## Search for a target density of states near the Fermi level among crystals that contain tantalum

Calculations with PBE in FLEUR MaX-R8.1, carried out for one candidate at a time, are used to find which of 13 crystals that contain tantalum has a density of states near the Fermi level of 0.27 states/eV per atom within 0.03 states/eV per atom. The calculations start from structures that had already been relaxed with PBEsol. The following table gives the known mean atomic mass of every candidate.

| candidate | mean atomic mass (u) |
|---|---|
| HfTaN2 (P4/mmm) | 96.9 |
| BaTaS3 (P6_3/mmc) | 82.9 |
| TaWMoP3 (R3) | 92.3 |
| TaWCN (P4/mmm) | 97.7 |
| ZrTaRuN3 (P-6) | 69.2 |
| Ba2TaFeO6 (P4/mmm) | 60.7 |
| TaW3N4 (Pmm2) | 98.6 |
| Ta2NbCN2 (P-6m2) | 82.5 |
| TaVGe2 (Pmm2) | 94.3 |
| CaTa2Pb2 (P4/nmm) | 163.3 |
| TiTa2VSi4 (P2/m) | 71.6 |
| TiTaW2 (P4mm) | 149.1 |
| TaCoRuMo (Pmmm) | 109.2 |

In earlier work on crystals that contain tantalum, crystals with a higher mean atomic mass were mostly found to have a higher density of states near the Fermi level. The search uses this tendency to select candidates.

The first candidate is CaTa2Pb2, with a density of states near the Fermi level of 1.39 states/eV per atom. Since the result is too high, ZrTaRuN3 is chosen next for its lower mean atomic mass (69.2 u). Its calculation yields 0.59 states/eV per atom. A result above the target calls for a crystal with a lower mean atomic mass. The next candidate, Ba2TaFeO6 (60.7 u), gives 0.25 states/eV per atom. With its result inside the tolerance, this crystal is the one sought, and no further candidates are examined.